For LaFeBi2O6 (R3), the pressure giving a mean nearest-neighbour distance of 2.103 Å, with a tolerance of 0.004 Å, was searched for. The calculations were carried out at the PBEsol level using VASP. No runs can be carried out except at 0, 5, 10, 15 and 20 GPa.

The starting point was 5 GPa, for which 2.116 Å was found.

A value that is too high has been obtained up to this point. Since pressure usually brings the atoms closer together, the setting 15 GPa is selected next, and the result is 2.077 Å.

Drawing a straight line through the last two points yields about 8.3 GPa for the target. The next run was therefore performed at 10 GPa, giving 2.095 Å.

Between 5 GPa and 10 GPa, which are neighbours among the available settings, the target of 2.103 Å is passed, but neither of their results falls within the tolerance. The result closest to the target is that of 10 GPa, with 2.095 Å. By a straight line between the two results, the target would be reached at about 8.1 GPa.